**Tuning the mean nearest-neighbour distance of TiPtTe4 (P2/m) by pressure**

At which pressure does TiPtTe4 (P2/m) have a mean nearest-neighbour distance of 2.713 Å, within 0.001 Å? We answer this question with r2SCAN+D3(BJ) calculations in VASP. Only the settings 0, 0.5, 1 and 1.5 GPa are open to us for calculations.

We start at 0 GPa and obtain 2.718 Å.

The current value is too high, and pressure usually brings the atoms closer together. The next setting is therefore 1 GPa. It returns 2.713 Å. Since the value is within the tolerance, the search ends.